This entry determines the biaxial strain in the (10-10) plane at which Al2CuAg (P-6m2) attains a volume per atom of 15.121 Å³, within a tolerance of 0.030 Å³. The calculations use PBEsol and were run in VASP 6.6.1. Calculations can be performed only at the following settings: 0, +1, +2 and +3 %.

The first run, at 0 %, gives 14.757 Å³. At this stage the result is too low. It is known that stretching a crystal usually gives it more volume, and the search therefore moves to +1 %, where the value is 14.933 Å³.

A straight line through the last two runs reaches the target at about +2.1 %. The nearest available setting is +2 %, which gives 15.110 Å³. It agrees with the target of 15.121 Å³ within the tolerance, which concludes the search.